### A crystal with the wanted effective electron mass among crystals of three elements

We look for a crystal among 10 crystals of three elements with an effective electron mass of 0.44 mₑ, to within 0.02 mₑ. Each run covers one candidate, with PBE+D3(BJ) in SIESTA 5.4.2. The table lists the minimum direct gap of each candidate as obtained in earlier calculations.

```
candidate  structure  minimum direct gap (eV)
AlGa2As3          R3                     0.69
MgZn3Se4        Pmm2                     1.66
ZnHgS2          P3m1                     0.59
InAuCl4         C2/m                     1.07
GaAlN2           R3m                     2.72
Mg3Ag2S4       P-43m                     1.32
BaSnF4        P4/nmm                     3.60
SnSeS         Pmn2_1                     0.63
ZnSiN2          R-3m                     3.01
BaIF          P4/nmm                     4.18
```

Earlier results for crystals of three elements show that those with a larger minimum direct gap mostly have a larger effective electron mass. This guides the choice.

Run 1, SnSeS: 0.28 mₑ.

The result is below the target, so the next candidate has a larger minimum direct gap. MgZn3Se4, at 1.66 eV, gives 0.12 mₑ.

MgZn3Se4 breaks the rule of thumb, moving the result away from the target. So minimum direct gap is not all that counts, and the search goes on. Since the value is too low, we pick BaSnF4, whose minimum direct gap is larger at 3.60 eV. The result is 0.65 mₑ.

A linear estimate from the last two results places the target near a minimum direct gap of 2.83 eV. The closest remaining candidate is GaAlN2, at 2.72 eV, which gives 0.22 mₑ.

The last two results, joined by a straight line, point to a minimum direct gap near 3.17 eV. Among those left, ZnSiN2 at 3.01 eV is closest, and it gives 0.43 mₑ.

This crystal fits the target within tolerance, so the search stops here.